The runs below search for the strain along [001] under uniaxial stress that gives Zn3CdHgTe5 (Cm) a band gap of 0.47 eV, allowing 0.01 eV either way. They were done with PBE+D4 in CP2K. The data set contains runs for 0, +1, +2 and +3 %, and for no other settings.

At +1 %, the first calculation gives 0.50 eV. That is too high, but one result alone does not tell which way to move. So the next run is at 0 %, which gives 0.53 eV. Drawing a straight line through the last two results puts the target near +2.0 %. The closest setting that can be used is +2 %, and it gives 0.47 eV. The result is within the tolerance, so the search stops here.

The table below lists all of the runs described above, in the order in which they were made.

```
strain (%)  band gap (eV)
1                    0.50
0                    0.53
2                    0.47
```